# Locating the thickness of a hydrogen-capped film with (10-10) faces that yields the required minimum direct gap in C (P6_3/mmc)

The minimum direct gap of C (P6_3/mmc) is calculated at several values of thickness of a hydrogen-capped film with (10-10) faces with HSEsol in VASP 6.6.1, until it reaches 3.405 eV to within 0.030 eV. All structures used here had previously been relaxed with PBEsol. Results can only be obtained for 4.3, 6.5, 8.7 and 10.8 Å.

A first run at 8.7 Å yields 2.884 eV. This lies below the target. To establish the direction, a second run is carried out at 4.3 Å, which gives 3.422 eV. The result is within the tolerance, and no further runs are needed.